Candidates are 15 crystals that contain oxygen. Want bulk modulus at 147 GPa, within 6 GPa. rVV10 in the unnamed plane-wave code, one at a time. Known from earlier runs: the formation energy of each candidate. See the table.

\begin{tabular}{lr}
\hline
candidate & formation energy (eV/atom) \\
\hline
SnO (Pmn2\_1) & -1.37 \\
NiCuH4O4 (P-1) & -0.89 \\
Ba2TiRuO6 (P4/mmm) & -2.68 \\
WMoO6 (Pmc2\_1) & -2.18 \\
TeCO (R3m) & -0.19 \\
Te2H3C4NO (P-1) & -0.01 \\
Ba2TiSnO6 (P4/mmm) & -2.86 \\
WMoO6 (Pm) & -2.18 \\
Pt4SeS3O4 (P3m1) & -0.47 \\
PH13C16O2 (P-1) & -0.20 \\
MgO (rock salt) & -2.92 \\
Nb2S3O (Pm) & -1.46 \\
W3Te5O (Cm) & -0.22 \\
PdSe2O5 (C2/c) & -0.74 \\
PtSO (P3m1) & -0.50 \\
\hline
\end{tabular}

For crystals that contain oxygen, a higher formation energy mostly goes with a lower bulk modulus. That is from earlier results. We use it to pick the next candidate. Began with W3Te5O, which gives 40 GPa. This is below the target, so a crystal with a lower formation energy is next: WMoO6 (Pmc2_1), with -2.18 eV/atom. It gives 65 GPa. Too low a result points to a lower formation energy, and MgO, at -2.92 eV/atom, is calculated next, yielding 152 GPa. This is the crystal we were looking for. The search ends.